The aim of this series of runs is to find the biaxial strain in the (0001) plane at which the band gap of Ga4TeSeS2 (P3m1) reaches 0.53 eV, within 0.02 eV. Each run is an r2SCAN+D3(BJ) calculation in VASP. Structural relaxation was done in a separate, earlier step with PBE+D3(BJ), and the values here were computed on the resulting structures. Calculations in this data set can be run only at -3, -2, -1 and 0 %, and no intermediate settings are available.

A first calculation at 0 % returns 0.79 eV. The search began at one end of the settings, where the result turned out too high. Only one direction was left open after that, and the following run, at -1 %, gave 0.71 eV. From a straight line through the previous two points, the target should lie at about -3.2 %. The run at -3 %, the closest setting available, returns 0.36 eV. A linear estimate from the last two runs places the target near -2.0 %, so the next run is made at the nearest available setting, -2 %. It yields 0.54 eV. As this lies within the tolerance of the target, the search ended at this point.

Each run mentioned in this section appears in the table below, arranged in the order of execution.

```
strain (%)	band gap (eV)
0	0.79
-1	0.71
-3	0.36
-2	0.54
```